At what biaxial strain in the (100) plane does the density of Co4NiCu5 (Cm) reach 8.841 g/cm³, within 0.020 g/cm³? Calculations with PET-OMat-S in UPET 0.3.1 answer this. Only -1.2, 0, +1.2 and +2.4 % are open to calculation.

At 0 %, the result is 8.958 g/cm³.

The result is too high, and stretching a crystal usually lowers its density. So +1.2 % is the next setting. It yields 8.839 g/cm³.

Close enough to the target of 8.841 g/cm³. The search ends after two runs.